The question is which pressure gives Bi (Pm-3m) a Fermi velocity of 16.555 ×10⁵ m/s, allowing 0.050 ×10⁵ m/s. It is settled by PBE calculations in GPAW. Of all possible settings, only 0, 1, 2 and 3 GPa are covered by calculations.

The search begins at 0 GPa, with a result of 16.402 ×10⁵ m/s. Too low a value at the very first setting, which lies at one end of the range, leaves settings on one side only. Of these, 2 GPa is tried next and gives 16.906 ×10⁵ m/s.

Drawing a straight line through the two latest results puts the target near 0.6 GPa. At 1 GPa, the nearest setting, the result is 16.669 ×10⁵ m/s. No setting meets the target. Neighbouring settings 0 GPa and 1 GPa give results on either side of 16.555 ×10⁵ m/s, both outside the tolerance. Of the two, 1 GPa comes closest with 16.669 ×10⁵ m/s, and a linear interpolation places the target at about 0.6 GPa.